This section determines the shear strain between [001] and [110] that brings the band gap of ZnTe (zinc blende) to 2.44 eV within 0.01 eV. The calculations use DD-r2SCANH in VASP. The geometries rest on r2SCAN, with which we relax each crystal before the calculations reported here. The setting must come from the list 0, +1.5, +3 and +4.5 %, as these are the only values at which a run is possible.

A first calculation at +4.5 % returns 2.32 eV.

The search begins at one end of the available settings. The result lies below the target, which points the search inward. The run with +1.5 % follows and gives 2.44 eV. Here the result reaches the target of 2.44 eV within the tolerance, and the search ends.